We run VASP 6.6.1 with r2SCAN on Mg2GeSnN4 (Pc) and change the biaxial strain in the (001) plane until the minimum direct gap lands on 2.16 eV, within 0.01 eV. We don't relax the structures in these runs. That step uses PBE, a different method, and happens first. The runs are limited to -1, 0, +1 and +2 %, and nothing in between.

Our first try is at +2 %, and it comes out at 1.89 eV. Starting at an end of the range, we get a value that is too low. That leaves one direction to search in. +1 % comes next and gives 2.01 eV.

The linear estimate from the last two runs puts the target at about -0.3 %. So we go to 0 %, the nearest setting we have, which gives 2.12 eV. That step goes the right way but not far enough, so we push on to -1 %, which gives 2.16 eV. This one lands close enough to 2.16 eV, inside the tolerance, and the search ends.